The aim here is to find the strain along [100] under uniaxial stress at which HfCd2Cu4SnS8 (Amm2) attains a band gap of 1.726 eV, to within 0.006 eV. The answer comes from calculations with HSE06, run in VASP. Calculations are available only at the following settings: -1.6, -0.8, 0, +0.8 and +1.6 %.

The search begins at +1.6 %, where the result is 1.648 eV. The search began at the very edge of the available settings, and that first result fell short. The next step was therefore +0.8 %, and it produced 1.680 eV. The two latest results, joined by a straight line, suggest about -0.35 %. At 0 %, the closest available value, the calculation gives 1.709 eV. A linear estimate from the two most recent results points to roughly -0.47 %. The closest setting that can be used is -0.8 %, and it yields 1.737 eV. The search ended without a match. The target of 1.726 eV falls between the results for the adjacent settings -0.8 % and 0 %, but both miss it by more than the tolerance allows. The nearest result came from -0.8 %, with 1.737 eV. Interpolating linearly between the two suggests the target would be reached at about -0.49 %.